### Adjusting strain along [0001] under uniaxial stress to reach a set maximum zone-centre phonon frequency without LO shift for Cs2PtC2 (P-3m1)

Runs with PBEsol in VASP 6.6.1 are used to locate the strain along [0001] under uniaxial stress at which the maximum zone-centre phonon frequency without LO shift of Cs2PtC2 (P-3m1) equals 1754.17 cm⁻¹, within 5.00 cm⁻¹. Only the following settings are open for runs: 0, +1.5, +3 and +4.5 %.

Initial setting +4.5 %. Result: 1696.25 cm⁻¹. The starting setting was the end of the available range, and its value was too low. The search can move in one direction only. Next: +3 %, giving 1723.37 cm⁻¹. A linear estimate gives about +1.3 %. Run at +1.5 %, nearest possible: 1756.73 cm⁻¹. The target was 1754.17 cm⁻¹, and this result is within tolerance. Done.